Setting isotropic strain so that Ga2O3 (corundum) has the wanted band gap

PBE calculations in the unnamed code are used to find the isotropic strain at which Ga2O3 (corundum) has a band gap of 1.55 eV, to within 0.04 eV. Only the settings 0, +0.75, +1.5, +2.25 and +3 % are open for runs.

At 0 % the calculation gives 2.40 eV. With the first run at one end of the range and its value too high, there is only one direction left to search. +0.75 % comes next and yields 2.18 eV. On a straight line through the last two runs, the target falls at about +2.90 %. The run at +3 %, closest to that, gives 1.53 eV. That lies close enough to the target of 1.55 eV, and the search stops here after three runs.